For TiGe2 (Fddd), we look for the share of Ti replaced by Hf that brings the lattice parameter a to 5.0285 Å, to within 0.0020 Å, using SevenNet-0 calculations in SevenNet 0.13.0. Runs can be done only at 0, 8.33, 12.5 and 25 %, and at no other settings.

We start at 0 %, which gives 5.0151 Å. Run one used an extreme setting, and its value was too low. That leaves settings on one side only, and 12.5 % comes next, giving 5.0374 Å. By a linear estimate from the last two points, the target sits at about 7.5 %. The run at 8.33 %, the closest available, gives 5.0291 Å. This result is within tolerance, and the search is done.